**The mean nearest-neighbour distance of SrO (rock salt) as a function of pressure**

I looked for the pressure at which SrO (rock salt) has a mean nearest-neighbour distance of 2.557 Å, allowing 0.003 Å either way, and used PET-MAD-S 1.6 in UPET for every run. The settings are limited to 0, 2, 4, 6 and 8 GPa, so any run has to use one of them.

I started at 6 GPa, which gave 2.532 Å. The current value is too low. Pressure usually brings the atoms closer together, so I chose 4 GPa as the next setting. It gave 2.547 Å. A linear estimate from the last two runs points to about 2.7 GPa. I used 2 GPa, the closest available setting, and it gave 2.564 Å. This search ended without a match. 2 GPa and 4 GPa are next to each other among the available settings, and their results enclose 2.557 Å, yet both fall outside the tolerance. I record 2 GPa as the closest, with 2.564 Å. Interpolating linearly between them puts the target at about 2.8 GPa.